## The Young's modulus across crystals that contain tantalum and how to hit a target

Using UPET with PET-OMAD-S, we calculate the Young's modulus of 12 crystals that contain tantalum one at a time until one comes within 10.00 GPa of 95.13 GPa. From earlier calculations, we have the following values of volume per atom for the candidates.

| candidate | volume per atom (Å³) |
|---|---|
| TaFeSb (half-Heusler) | 17.02 |
| TaVN (P3m1) | 11.74 |
| Ti3Ta2NbC6 (P2/m) | 10.44 |
| TaMoN (P3m1) | 12.55 |
| TaW2Mo3N6 (P3m1) | 11.78 |
| TaNb2WO8 (Cmm2) | 11.56 |
| YScTa2O8 (P2) | 12.03 |
| TaVSe5 (P-1) | 20.80 |
| Ta2NbN3 (P-6m2) | 10.65 |
| Ta3NbC4 (Pmmm) | 10.96 |
| Ta3WS8 (Cmmm) | 19.12 |
| TiTa2Nb2N5 (I4/mmm) | 10.27 |

Looking at earlier results for crystals that contain tantalum, a larger volume per atom usually comes with a lower Young's modulus. The search makes use of this.

Our first calculation, for TaW2Mo3N6, yields 144.46 GPa. Since the result is above the target, the next candidate should have a larger volume per atom. We pick TaMoN (12.55 Å³), which gives 273.24 GPa. Here the trend fails: TaMoN lands further from the target, so factors other than the volume per atom must play a part. The search goes on. Since the result is above the target, the next candidate should have a larger volume per atom. We pick TaFeSb (17.02 Å³), which gives 197.79 GPa. Too high, so a larger volume per atom is called for. The next choice is Ta3WS8, at 19.12 Å³, and it yields 102.84 GPa. That makes it the crystal the search was after, and it ends after four runs.